The question addressed here is which biaxial strain in the (0001) plane gives Hg5TeSeS3 (R3m) a density of 8.040 g/cm³, to within 0.020 g/cm³. Runs are carried out with PBEsol in VASP 6.6.1. The available runs are restricted to -4.5, -3, -1.5 and 0 %.

The search begins at 0 %, where the value is 7.769 g/cm³. It is known that stretching a crystal usually lowers its density. With the present value too low, the search therefore moves to -1.5 %, which returns 7.900 g/cm³.

Fitting a straight line to the last two results puts the target at roughly -3.1 %. The closest setting that can be used is -3 %, and it gives 8.029 g/cm³. This is within tolerance of the target, so the search ends here.